Which strain along [1-100] under uniaxial stress brings the volume per atom of Au2Ge2Te5 (P-3m1) to 25.67 Å³ within 0.01 Å³? Runs with rev-vdW-DF2 in VASP answer this. Calculations exist for -2.4, -1.6, -0.8 and 0 % and for no other settings.

At 0 %, the first run gives 25.72 Å³.

So far the result is too high. We know that stretching a crystal usually gives it more volume. This points to -1.6 %, which gives 25.61 Å³.

A straight line through the last two runs reaches the target near -0.73 %. The closest available setting is -0.8 %, which gives 25.67 Å³.

This lies within the tolerance of the target. The search took three runs.